To find which of 10 crystals of space group P3m1 that contain tin reaches a longitudinal speed of sound of 4.5 km/s, to within 0.1 km/s, the candidates go through GFN1-xTB calculations in tblite one at a time. Earlier calculations supply one number per candidate, the volume per atom:

```
candidate  volume per atom (Å³)
Si5Ge5Sn2                  24.5
SiGeSn2                    27.6
SiGe2Sn3                   28.0
Ge11Sn                     24.9
Si5GeSn2                   24.7
Si3Ge3SnC                  20.8
Si7GeSnC7                  12.6
Si3Sn                      24.1
SiGe7Sn4                   26.7
SiSn2                      29.8
```

The search is guided by earlier results for crystals of space group P3m1 that contain tin, in which a larger volume per atom usually came with a lower longitudinal speed of sound.

Calculated first, SiGeSn2 yields a longitudinal speed of sound of 4.3 km/s. Since the result is too low, the search turns to SiGe7Sn4, whose volume per atom is smaller at 26.7 Å³. Its result is 4.1 km/s. Here the rule of thumb fails: SiGe7Sn4 takes the result away from the target. Clearly the volume per atom is not the whole story, and the search goes on. Since the result is too low, the search turns to Ge11Sn, whose volume per atom is smaller at 24.9 Å³. Its result is 4.5 km/s. The value lies within the tolerance, which makes this crystal the answer to the search.